For Cd4TeSe2S (Pmm2), the share of Cd replaced by Zn giving a lattice parameter b of 8.33 Å (within 0.03 Å) is determined by a series of Stillinger-Weber runs in LAMMPS. No settings other than 0, 25, 50, 75 and 100 % were considered in the runs.

At 50 %, the first run yields 8.39 Å. The value is too high. Since one run does not show which way to go, a second run is made at 75 %, giving 8.24 Å. The target of 8.33 Å falls between the results for 50 % and 75 %, which are adjacent settings, yet neither result is within the tolerance. 50 % comes closest, at 8.39 Å. A straight line between the two results gives about 60 %.